# Which of the crystals that contain silver has the wanted mean nearest-neighbour distance?

The goal here is to find, among 14 crystals that contain silver, a crystal with a mean nearest-neighbour distance of 1.9566 Å, within 0.0400 Å. Each candidate is calculated separately with PET-MAD-S 1.6 in UPET.

The following table shows the known mean atomic mass of each candidate.

```json
[
  {"candidate": "Cu2AgPt", "structure": "I4/mmm", "mean atomic mass (u)": 107.51},
  {"candidate": "AlCd2AgS4", "structure": "Pmn2_1", "mean atomic mass (u)": 60.99},
  {"candidate": "Cs2TiAg2Te4", "structure": "P4_2/mcm", "mean atomic mass (u)": 115.54},
  {"candidate": "TaNbAg2O6", "structure": "R3", "mean atomic mass (u)": 58.56},
  {"candidate": "AgAuF4", "structure": "I4/mcm", "mean atomic mass (u)": 63.47},
  {"candidate": "AgCl", "structure": "rock salt", "mean atomic mass (u)": 71.66},
  {"candidate": "Cu3Ag3Sn2", "structure": "Pm", "mean atomic mass (u)": 93.96},
  {"candidate": "InAg7", "structure": "Fm-3m", "mean atomic mass (u)": 108.74},
  {"candidate": "AlTl4AgH8", "structure": "Cmmm", "mean atomic mass (u)": 68.60},
  {"candidate": "In3AgAs2Te2", "structure": "P-4m2", "mean atomic mass (u)": 107.17},
  {"candidate": "CuAg3", "structure": "Cu3Au type", "mean atomic mass (u)": 96.79},
  {"candidate": "AlAgO2", "structure": "R-3m", "mean atomic mass (u)": 41.71},
  {"candidate": "ScAgS2", "structure": "P-42_1m", "mean atomic mass (u)": 54.24},
  {"candidate": "Li3AgPd2H4", "structure": "Amm2", "mean atomic mass (u)": 34.56}
]
```

Among crystals that contain silver, earlier results suggest that the mean nearest-neighbour distance is mostly larger when the mean atomic mass is higher. The search makes use of this trend.

The search starts with ScAgS2, which gives 2.5506 Å. That is too high. Moving to a lower mean atomic mass, we take Li3AgPd2H4, whose mean atomic mass is 34.56 u. Its result is 1.8353 Å. From a linear estimate, a mean atomic mass of about 37.90 u should hit the target. Of the remaining crystals, AlAgO2 is closest at 41.71 u, and its result is 1.9664 Å. This result meets the tolerance, so this crystal is the one we wanted.